The question here is at which strain along [001] under uniaxial stress the uniaxial stress of ZrHf3O8 (Amm2) reaches 4.732 GPa, within 0.500 GPa. Calculations with MACE-MPA-0 in MACE are used to answer it. Within this work, runs are possible at -2, -1, +1 and +2 % and at no other settings.

Starting at −1 %, the calculation gives −2.759 GPa. It is known that more stretching needs more tensile stress. With the present value too low, the next run therefore uses +2 %, which yields 4.596 GPa. Here the tolerance is met, and the search stops after two runs in total.